## Which of the crystals of space group I4mm has the wanted elastic constant C33

Below, 15 crystals of space group I4mm are examined one at a time until one has an elastic constant C33 within 10.00 GPa of 327.04 GPa. Each elastic constant C33 is calculated with PET-MAD-S 1.6 in UPET 0.3.1. Earlier calculations give the formation energy for every candidate, as shown in the following table.

```
candidate   formation energy (eV/atom)
BaIn2AgIr                      -0.3426
Zn5Sn7                          0.2036
Ti3W2MoSi3                     -0.2304
Ti2VC2N                        -1.2085
AlGaInSb3                      -0.0072
AlGaInAs3                      -0.1717
LaIrPb3                        -0.2775
AlWBi                           0.5472
ScAlGaN3                       -1.2329
SrZnSi3                        -0.1796
LuScInN3                       -1.4178
LaAl3Pd                        -0.7643
ZrHfNbN3                       -1.6975
AlGaInN3                       -0.4185
AlGaInP3                       -0.1970
```

The choice is guided by what earlier results show for crystals of space group I4mm: where the formation energy is higher, the elastic constant C33 is mostly lower.

We start with AlGaInN3. Its elastic constant C33 is 222.08 GPa. Too low. Moving to a lower formation energy, the search takes LaAl3Pd, at -0.7643 eV/atom, which returns 117.12 GPa. The rule of thumb fails for LaAl3Pd, whose result lies further from the target. So the formation energy is not the only thing that counts. We continue the search. Since the value falls short of the target, ZrHfNbN3 was taken next because of its lower formation energy of -1.6975 eV/atom. The result is 439.13 GPa. The last two results, joined by a straight line, suggest a formation energy of about -1.3727 eV/atom. Among those left, LuScInN3 (-1.4178 eV/atom) is closest. The result is 322.02 GPa. That matches the target of 327.04 GPa, so this crystal is the one sought.